Among 12 films that contain chromium, one with a surface energy of 2.49 J/m², within 0.09 J/m², is sought. Candidates are calculated one at a time with MACE-MPA-0 in MACE 0.3.16. Each candidate's mean nearest-neighbour distance is known from earlier calculations and appears in the following table.

```json
[
  {"candidate": "Cr2WP3(11-20)", "crystal structure": "P-6m2", "film": "9.3 Å", "mean nearest-neighbour distance (Å)": 2.316},
  {"candidate": "Nb2Cr2CN(010)", "crystal structure": "P2_1/m", "film": "9.1 Å", "mean nearest-neighbour distance (Å)": 2.009},
  {"candidate": "NbCr2WN2(100)", "crystal structure": "P4/nmm", "film": "9.0 Å", "mean nearest-neighbour distance (Å)": 2.037},
  {"candidate": "HfNbCrN3(11-20)", "crystal structure": "P3m1", "film": "9.5 Å", "mean nearest-neighbour distance (Å)": 2.088},
  {"candidate": "CrTe(10-10)", "crystal structure": "NiAs type", "film": "14.3 Å", "mean nearest-neighbour distance (Å)": 2.833},
  {"candidate": "CrIn2TeO8(010)", "crystal structure": "Cmmm", "film": "6.9 Å", "mean nearest-neighbour distance (Å)": 1.988},
  {"candidate": "CrC(11-20)", "crystal structure": "WC type", "film": "4.0 Å", "mean nearest-neighbour distance (Å)": 1.942},
  {"candidate": "KCrS2(11-20)", "crystal structure": "R-3m", "film": "3.6 Å", "mean nearest-neighbour distance (Å)": 2.506},
  {"candidate": "Cr2MoGe6(001)", "crystal structure": "C222", "film": "20.0 Å", "mean nearest-neighbour distance (Å)": 2.616},
  {"candidate": "CrCoSi2(100)", "crystal structure": "P2_1", "film": "4.6 Å", "mean nearest-neighbour distance (Å)": 2.253},
  {"candidate": "TiCr2WC2(110)", "crystal structure": "P4mm", "film": "8.5 Å", "mean nearest-neighbour distance (Å)": 1.964},
  {"candidate": "Cr2NiTe4(001)", "crystal structure": "C2/m", "film": "17.9 Å", "mean nearest-neighbour distance (Å)": 2.645}
]
```

Earlier results for films that contain chromium show that those with a larger mean nearest-neighbour distance mostly have a lower surface energy, and this guides the choice. The first candidate is Cr2MoGe6(001), and its surface energy comes out as 0.77 J/m². That is too low, so a crystal with a smaller mean nearest-neighbour distance comes next: HfNbCrN3(11-20), with 2.088 Å. It gives 2.02 J/m². That lies below the target. Choosing a smaller mean nearest-neighbour distance leads to CrC(11-20), at 1.942 Å, which gives 3.11 J/m². The last two results, joined by a straight line, suggest a mean nearest-neighbour distance of about 2.025 Å. Among the remaining crystals, NbCr2WN2(100) at 2.037 Å is closest. It gives 2.52 J/m². NbCr2WN2(100) meets the target with 2.52 J/m², after four runs.